Search over strain along [100] under uniaxial stress for the minimum optical phonon frequency of BeO (P4_2/mnm)

Calculations with PBEsol in the unnamed code determine the strain along [100] under uniaxial stress at which the minimum optical phonon frequency of BeO (P4_2/mnm) comes to 189.3 cm⁻¹, within 0.8 cm⁻¹. Runs are available only at 0, +1.5, +3 and +4.5 %.

Starting at 0 % gives a value of 180.3 cm⁻¹. An end-of-range setting was used first. Its value was too low, and only one direction was left open. The next run, at +1.5 %, gave 184.0 cm⁻¹. A linear estimate from the last two results puts the target near +3.6 %. The closest setting is +3 %, which gives 189.5 cm⁻¹. The value is close enough to the target, so no further run is needed. The search took three runs.

All runs are listed below in the order in which they were carried out.

\begin{tabular}{lr}
\hline
strain (\%) & min. optical phonon at Γ (cm⁻¹) \\
\hline
0 & 180.3 \\
1.5 & 184.0 \\
3 & 189.5 \\
\hline
\end{tabular}